# Biaxial strain in the (001) plane needed for a target volume per atom in Ge2Sn2Se3S (Pm)

At which biaxial strain in the (001) plane does the volume per atom of Ge2Sn2Se3S (Pm) reach 24.18 Å³, within 0.06 Å³? Calculations with r2SCAN+rVV10 in VASP answer this. Values are available at -3, -2, -1 and 0 %. Other settings have no entries.

We start at 0 %. This gives 24.95 Å³. The current value is too high. The next setting is -2 %, because stretching a crystal usually gives it more volume. The result is 24.22 Å³. That is within the tolerance. In total the search took two runs.